In this exercise, the minimum direct gap of 13 crystals of four elements is calculated candidate by candidate with LDA in CP2K 2026.2, until one is found at 0.6 eV within 0.1 eV. All structures entered the calculations in the form obtained from an earlier relaxation with PBEsol. Each candidate's mean atomic mass is known already, and the table below lists it.

| candidate | structure | mean atomic mass (u) |
|---|---|---|
| Al2GaB2N5 | R3m | 21.53 |
| YSc2Ga2N5 | I-4m2 | 38.83 |
| MgZn4Hg3S8 | Pm | 71.50 |
| Al2GaInN4 | P3m1 | 36.82 |
| AlGa3In2P6 | Cm | 54.30 |
| AlIn2BN4 | P3m1 | 40.43 |
| Ge2SnTe2Se | P3m1 | 99.69 |
| Ti2SnPbO6 | P4/mmm | 51.76 |
| YSc3AlN5 | Cm | 32.08 |
| YAl2Ga3N6 | P3m1 | 36.34 |
| YSc2AlO6 | P-6m2 | 30.18 |
| Sc2GaIn3N6 | Cm | 49.01 |
| ScAl2InO6 | P2_1/c | 30.97 |

Among crystals of four elements, a higher mean atomic mass has mostly gone together with a smaller minimum direct gap in earlier results. We use this tendency to choose among the candidates.

The search starts at ScAl2InO6, whose calculated minimum direct gap is 2.5 eV.

Since the value is too high, the next candidate should have a higher mean atomic mass. We choose MgZn4Hg3S8 (71.50 u), which gives 0.5 eV.

This meets the requirement, and the search is complete after two runs.